## Which pressure gives the wanted change in volume per atom for InN (wurtzite)

Target: a change in volume per atom of -6.55 % for InN (wurtzite), within 0.40 %. The setting to vary is the pressure. All runs use PBEsol+D3(BJ) in SIESTA. The search is limited to 5, 10, 15 and 20 GPa. Runs cannot be made at any other setting.

The opening run uses 15 GPa. It yields -8.83 %. The value is below the target. One run does not show which way to go. So a second run is made at 5 GPa, giving -3.47 %. A straight line through the last two runs reaches the target at about 10.7 GPa. The nearest available setting is 10 GPa. It gives -6.46 %. This lies within the tolerance. The search took three runs.